Task: determine the pressure for which the density of WMoSe4 (P-3m1) equals 8.663 g/cm³ to within 0.060 g/cm³, using rev-vdW-DF2 calculations in VASP. The runs are restricted to 0, 1.5, 3 and 6 GPa, and no other settings are available.

Starting at 0 GPa, the calculation gives 8.020 g/cm³. So far the result is too low, and pressure raises the density. This points to 3 GPa, where we obtain 8.477 g/cm³.

Since the last step did not go far enough, 6 GPa is tried next, giving 8.801 g/cm³. No setting meets the tolerance. The neighbouring settings 3 GPa and 6 GPa give results either side of the target of 8.663 g/cm³, but neither lies close enough. The nearer is 6 GPa, with 8.801 g/cm³, and a straight line between the two results reaches 8.663 g/cm³ at about 4.7 GPa.